The band gap of YSc2Al2N5 (R3m) as a function of biaxial strain in the (0001) plane

We search for the biaxial strain in the (0001) plane that brings the band gap of YSc2Al2N5 (R3m) to 0.71 eV within 0.01 eV, using LAK in VASP 6.6.1. The crystal structures stem from an earlier r2SCAN relaxation. Runs are available at -3, -2, -1 and 0 % and at no other setting.

Our first run uses 0 % and returns 0.77 eV. With the first run at an end setting already too high, the search continues in the one direction left open. It tries -1 % and obtains 0.74 eV.

The linear estimate from the last two runs points to about -2.0 %, so we run at -2 %, the closest available setting. It yields 0.71 eV. That meets the target of 0.71 eV within the tolerance, and the search stops after three runs.